The question here is which biaxial strain in the (001) plane brings the volume per atom of La (fcc) to 33.78 Å³, with a tolerance of 0.09 Å³. The runs were done with PBEsol in the unnamed plane-wave code. Runs are possible only at the following settings: -2, -1, 0, +1 and +2 %.

Starting at 0 %, we get 33.31 Å³. Because stretching a crystal usually gives it more volume, a value that is too low calls for +1 % next. This run gives 33.77 Å³. That is close enough to the target of 33.78 Å³, and the search stops.